This search targets a density of 12.28 g/cm³, within 0.20 g/cm³, among 17 crystals that contain phosphorus. Each candidate is calculated separately with PBE in the unnamed plane-wave code. The following table gives the known mean atomic mass of every candidate.

| candidate | structure | mean atomic mass (u) |
|---|---|---|
| Rb2Zn2P | P-3m1 | 66.53 |
| GaSb5P | F-43m | 101.36 |
| TaCuP2 | R-3m | 76.61 |
| Ga3AsP2 | I-4m2 | 57.67 |
| ReP | rock salt | 108.59 |
| NbP | NiAs type | 61.94 |
| ZrOsP3 | P4/mmm | 74.88 |
| As3P2 | R-3m | 57.34 |
| AlP2 | I4/mmm | 29.64 |
| SiP5 | P6/mmm | 30.49 |
| PC2 | C2/m | 18.33 |
| In3P | R-3m | 93.86 |
| Ga3P | P3m1 | 60.04 |
| ZrP3 | Cu3Au type | 46.04 |
| B2BiP | P-4m2 | 65.39 |
| AlInAsP3 | P4/mmm | 51.61 |
| CuP3 | Cu3Au type | 39.12 |

Prior data on crystals that contain phosphorus link a higher mean atomic mass with a higher density in most cases. This relation directs the search. First, ZrP3 is calculated, yielding 4.73 g/cm³. The value is too low. Next comes ReP, with a higher mean atomic mass of 108.59 u, giving 12.16 g/cm³. This crystal meets the target of 12.28 g/cm³ within the tolerance, so the search stops here.